In this exercise, the pressure is varied until the lattice parameter a of Cu3Pt (Cu3Au type) equals 3.6376 Å within 0.0010 Å. The values are calculated with PET-OMAD-S using UPET 0.3.1. Runs may be carried out at 0, 1.5, 3 and 4.5 GPa, and at no other settings.

At 0 GPa, the initial run gives 3.6662 Å.

As the value found so far is too high and pressure usually shortens the lattice parameters, the search continues with 1.5 GPa. The result at this setting is 3.6568 Å.

Drawing a straight line through the two most recent points, we expect the target at roughly 4.6 GPa. The closest setting we can use is 4.5 GPa. It gives 3.6374 Å.

This value is close enough to 3.6376 Å, and the search is complete after three runs.

The table that follows records each of the preceding runs, listed in the order in which they were carried out.

| pressure (GPa) | a (Å) |
|---|---|
| 0 | 3.6662 |
| 1.5 | 3.6568 |
| 4.5 | 3.6374 |